The task is to find, among 9 crystals that contain tellurium, one with a minimum direct gap of 2.2 eV, within 0.1 eV. Candidates are calculated one after another with r2SCAN in VASP 6.6.1. The crystal structures used here had been relaxed beforehand with PBEsol.

For all candidates, the mean atomic mass is known in advance:

| candidate | mean atomic mass (u) |
|---|---|
| ZrGeTe4 (Cmc2_1) | 112 |
| FeTeS (Pmn2_1) | 72 |
| MgZnTe2 (P3m1) | 86 |
| Mg7PbTe2Se6 (Amm2) | 69 |
| LiScTe2 (R3m) | 77 |
| Pb6TeS5 (P3m1) | 128 |
| K2TeCl6 (Fm-3m) | 46 |
| Ge4SnTe4S (R3m) | 95 |
| Hf3TeSe4S (Cm) | 112 |

We can use a trend from earlier results for crystals that contain tellurium: those with a higher mean atomic mass mostly show a smaller minimum direct gap.

First, Hf3TeSe4S is calculated, with a result of 1.4 eV.

This is too low, so we move to a crystal with a lower mean atomic mass: MgZnTe2, with 86 u. It gives 2.0 eV.

We next take LiScTe2, whose mean atomic mass of 77 u is closest to the linear estimate of 77 u from the last two results. It gives 2.1 eV.

With this result inside the tolerance, the search stops here, after three runs.